Screening sheets that contain selenium for a wanted electron affinity

Here the search is over 8 sheets that contain selenium for an electron affinity of 5.08 eV, allowing 0.04 eV. The calculations are done one at a time with r2SCAN in the unnamed code. Before these calculations, the structures had been relaxed with a different method, PBE+D3(BJ).

From earlier calculations, the band gap of each candidate is already known:

| candidate | form | band gap (eV) |
|---|---|---|
| HfSe2 | 3 layers | 0.554 |
| ZrSe3 | single layer | 0.543 |
| Sb2TeSeS | 3 layers | 0.678 |
| In2SeS | 2 layers | 1.609 |
| PtSe2 | single layer | 1.579 |
| Hf2Se3S | 2 layers | 0.811 |
| GeSeS | single layer | 0.192 |
| TiPtSnSe6 | 2 layers | 0.684 |

Earlier results show that, for sheets that contain selenium, those with a larger band gap mostly have a smaller electron affinity. The choice of candidates follows this.

I started with HfSe2, whose electron affinity comes out as 5.63 eV. Since the result is too high, I moved to a crystal with a larger band gap, namely Hf2Se3S (0.811 eV), which gives 5.09 eV. So this is the one, and the search ends after two runs.